# Which of the hydrogen interstitials in crystals that contain carbon came closest to the wanted defect formation energy

Which of 12 hydrogen interstitials in crystals that contain carbon had a defect formation energy of 1.72 eV, within 0.10 eV? To find out, we calculated the defect formation energy of one candidate at a time, using PBEsol in the unnamed plane-wave code. We began by looking up the maximum shift of a host atom of each candidate, which earlier calculations had already provided. These values are collected here.

| candidate | crystal structure | defect | max. shift of a host atom (Å) |
|---|---|---|---|
| Si3CO8 | C2 | H interstitial, cell of 25 atoms | 0.955 |
| GeSiC2 | P3m1 | H interstitial, cell of 37 atoms | 0.441 |
| Si4GeC2 | R3m | H interstitial, cell of 43 atoms | 0.100 |
| TaW2Mo2C5 | P3m1 | H interstitial, cell of 41 atoms | 0.035 |
| Hf2TiC3 | I4/mmm | H interstitial, cell of 31 atoms | 0.124 |
| HfTa4C5 | C2/m | H interstitial, cell of 31 atoms | 0.120 |
| Ti4TaC4 | I4/m | H interstitial, cell of 37 atoms | 0.047 |
| Al2TeC | R3m | H interstitial, cell of 65 atoms | 0.796 |
| Nb2Cr2CN | P2_1/m | H interstitial, cell of 25 atoms | 0.088 |
| Nb2C | CdI2 type | H interstitial, −1% biaxial strain in the (0001) plane, cell of 28 atoms | 0.025 |
| Ti2CN | Pmmn | H interstitial, cell of 33 atoms | 0.114 |
| Hf2Ti4C3N3 | Cm | H interstitial, cell of 25 atoms | 0.091 |

From earlier results we knew that, for hydrogen interstitials in crystals that contain carbon, the defect formation energy mostly rose with the maximum shift of a host atom. So when we needed a higher defect formation energy, we looked at candidates with a larger maximum shift of a host atom.

We started with the H interstitial in TaW2Mo2C5. Its defect formation energy was −0.06 eV.

Too low. We moved to a crystal with a larger maximum shift of a host atom and chose the H interstitial in GeSiC2, at 0.441 Å. Its result was 3.05 eV.

We were above the target. Following the rule of thumb, we tried the H interstitial in Nb2Cr2CN, whose maximum shift of a host atom of 0.088 Å is smaller. The result was −0.03 eV.

This was too low, so next we chose a crystal with a larger maximum shift of a host atom: the H interstitial in HfTa4C5, whose maximum shift of a host atom is 0.120 Å. It gave 1.72 eV.

The value lay within the tolerance, so this crystal was the one, and the search was complete after four runs.